Tuning the strain normal to the plane of KN3 (I4/mcm) by biaxial strain in the (001) plane

We determine the biaxial strain in the (001) plane at which the strain normal to the plane of KN3 (I4/mcm) reaches −0.042 %, within 0.004 %, using PBEsol calculations in VASP. Calculations are available only at -1.5, -0.75, +0.75 and +1.5 %.

Starting at +0.75 %, we obtain −0.024 %. It is known that a crystal that is stretched in a plane usually gets thinner across it. As the result was too high, the search moved to +1.5 % and obtained −0.040 %. This value falls within the tolerance, and no further runs are needed.